Among 11 crystals that contain ruthenium, one with a longitudinal speed of sound of 6.09 km/s, within 0.05 km/s, was sought. The longitudinal speed of sound was calculated for one candidate at a time with UPET at the PET-OMat-S level.

The mean atomic mass, already known for each candidate, is listed in the following table.

| candidate | mean atomic mass (u) |
|---|---|
| TaIr2RuO8 (Cmm2) | 66.2 |
| MnRu3Ge4 (R3) | 81.1 |
| Ti2RuSi2 (P4/mbm) | 50.6 |
| TiNi2RuSi8 (P2/m) | 40.9 |
| NbRu6Mo (P4/mmm) | 99.4 |
| YAl8Ru4 (I4/mmm) | 54.5 |
| RuMoSiGe (Pmm2) | 74.4 |
| Co3Ni2IrRu2 (Pmmm) | 86.1 |
| MnCo2Ni4Ru (P-4m2) | 63.6 |
| Ti2TaRu3 (P4/mmm) | 96.6 |
| Al2CoRu (Heusler) | 53.5 |

The selection is guided by earlier results for crystals that contain ruthenium, in which a higher mean atomic mass mostly went with a lower longitudinal speed of sound.

1. Co3Ni2IrRu2 was calculated first, yielding a longitudinal speed of sound of 5.57 km/s.
2. The value falls short of the target. Accordingly, TaIr2RuO8, whose mean atomic mass is lower at 66.2 u, was calculated next and yielded 6.11 km/s.

The target of 6.09 km/s is thus met within the tolerance, and the search is concluded after two runs.